This search aims to find the thickness of a film with (110) faces at which WSiGe (I4mm) attains a mean nearest-neighbour distance of 2.560 Å, to within 0.001 Å, using PBE calculations in Quantum ESPRESSO 7.5. Because the runs could be performed only at 4.6, 7, 9.3 and 11.6 Å, the search for the wanted value is restricted to these settings.

The first run, at 7 Å, gives 2.552 Å. The value is too low. Because one run cannot indicate the direction, a second one at 4.6 Å is needed, and it gives 2.539 Å. Since the last change took the result further from the target, we try 9.3 Å on the other side and obtain 2.560 Å. That is close enough to the target of 2.560 Å, and the search is complete after three runs.

Taken together, the runs form the sequence shown in the table below, from first to last.

| thickness (Å) | mean nearest-neighbour distance (Å) |
|---|---|
| 7 | 2.552 |
| 4.6 | 2.539 |
| 9.3 | 2.560 |